**KAg2PS4 (I-42m): solving for the biaxial strain in the (100) plane that yields a given electronic permittivity**

The question here is at which biaxial strain in the (100) plane the electronic permittivity of KAg2PS4 (I-42m) reaches 6.184, within 0.007. We answer it with PBEsol calculations in VASP 6.6.1. The set of settings that can be run is fixed to 0, +1, +2 and +3 %.

Running at 0 % first, we obtain 6.273. With the first run at the end of the range already too high, every remaining candidate lies on one side. The workflow picks +2 % and obtains 6.200. Still short of the target after a step in the right direction. At +3 %, further along, the value is 6.164. Between +2 % and +3 %, two adjacent settings, the result crosses 6.184, but neither lands within the tolerance. The nearest result is 6.200, from +2 %. Interpolating linearly between them gives an estimate of about +2.4 %.